**Tuning the in-plane stress of Si2Ge3Sn (Imm2) by biaxial strain in the (001) plane**

For Si2Ge3Sn (Imm2), the biaxial strain in the (001) plane is adjusted until the calculated in-plane stress lies within 0.2 GPa of 2.3 GPa. All runs use GFN1-xTB in tblite 0.8.0. Only the settings -2.4, -1.2, +1.2 and +2.4 % can be computed.

A first calculation at +1.2 % returns 1.2 GPa. It is known that more stretching needs more tensile stress. With the present value too low, the next run uses +2.4 % and gives 2.3 GPa. The deviation from 2.3 GPa is within the tolerance. The search is complete after two runs.